## Which of the crystals that contain scandium reaches a target elastic constant C12

Candidates from a set of 10 crystals that contain scandium are calculated one at a time with PBE in CP2K 2026.2, until one shows an elastic constant C12 of 54.1 GPa within 3.0 GPa. For each candidate, the formation energy is known from earlier calculations and appears in the table below.

| candidate | structure | formation energy (eV/atom) |
|---|---|---|
| ScIrSi3 | I4mm | -0.593 |
| RbScCdN2 | P-4m2 | -0.351 |
| Sc3SnB | Pm-3m | -0.620 |
| LaScB2O6 | R-3 | -3.012 |
| Sc3TlN | Pm-3m | -1.104 |
| Sc3PbB | Pm-3m | -0.546 |
| Sc4Al3Ru | Im-3m | -0.515 |
| Sc3In2N5 | I4/mmm | -1.048 |
| LaScO3 | P-6m2 | -3.144 |
| ScAlO3 | R32 | -3.183 |

In earlier results for crystals that contain scandium, the elastic constant C12 is mostly lower where the formation energy is higher. This guides which candidate we examine next. Starting with Sc3SnB, we find an elastic constant C12 of 28.3 GPa. Being below the target, this points to a crystal with a lower formation energy, and Sc3TlN, at -1.104 eV/atom, yields 53.4 GPa. This crystal is the one sought, and the search ends.